**How the share of Ca replaced by Pb can bring CaF2 (fluorite) to a wanted refractive index at 589 nm with excitons**

This part of the report searches for the share of Ca replaced by Pb that gives CaF2 (fluorite) a refractive index at 589 nm with excitons of 1.69, within 0.02, based on calculations with HSE06+BSE in VASP 6.6.1. All calculations were done on structures that had previously been relaxed with r2SCAN. Only the settings 0, 25, 50, 75 and 100 % were available for the runs.

I started with a run at 0 %, which gives 1.53. A value below the target was obtained in the first run, which used a setting at one end of the range. The search is therefore continued on the one remaining side, with 50 %. The result is 1.82.

According to a straight line through the last two points, the target lies at about 28 %. The nearest setting that can be used is 25 %, which gives 1.68. Since this result lies within the tolerance, the search was complete after three runs.